Calculations with PET-OMat-S, run in UPET 0.3.1, can tell us at which share of Al replaced by Ga the shear modulus of AlAs (rock salt) comes to 38.32 GPa, within a tolerance of 0.50 GPa. The calculations can only be carried out at a fixed set of settings, namely 0, 25, 50, 75 and 100 %.

The search opens at 75 %, with a result of 26.66 GPa.

This falls short of the target. One result alone cannot tell us the direction to go, so we try 50 % next and get 32.98 GPa.

Drawing a straight line through the two most recent results points to about 29 %. We take the closest setting, 25 %, and get 36.88 GPa.

That was a move in the right direction, though it fell short. Going further, to 0 %, gives 39.17 GPa.

The search ends without a match. Between 0 % and 25 %, which sit next to each other among the available settings, the result passes through 38.32 GPa, but neither run lands close enough. Of the two, 0 % comes nearest, at 39.17 GPa. Interpolating in a straight line suggests the target would be reached at about 9 %.

The table below lists every run described above, in the order in which it was carried out.

| share replaced (%) | shear modulus (GPa) |
|---|---|
| 75 | 26.66 |
| 50 | 32.98 |
| 25 | 36.88 |
| 0 | 39.17 |